The search looks for the biaxial strain in the (100) plane that brings the strain normal to the plane of In2Cd3SiO8 (Cm) to -1.0 % within 0.2 %, using PBE calculations in VASP. Runs are possible only at -2, -1, +1 and +2 %.

The first run, at -2 %, gives 1.8 %. The current value is too high. Since a crystal that is stretched in a plane usually gets thinner across it, the next run uses +1 %, which gives -0.9 %. That is close enough to -1.0 %, and no further runs are made.